At which pressure does ZrTiO4 (P-4m2) have a lattice parameter a of 3.471 Å, to within 0.002 Å? We address this with revTPSS calculations in VASP. Calculations could be carried out at 0, 2, 4 and 8 GPa and at no other settings.

The first run, at 4 GPa, gives 3.489 Å.

The value obtained so far is too high. Since pressure usually shortens the lattice parameters, the search moves to 8 GPa. This run gives 3.472 Å. The tolerance is met, and the search stops after two runs.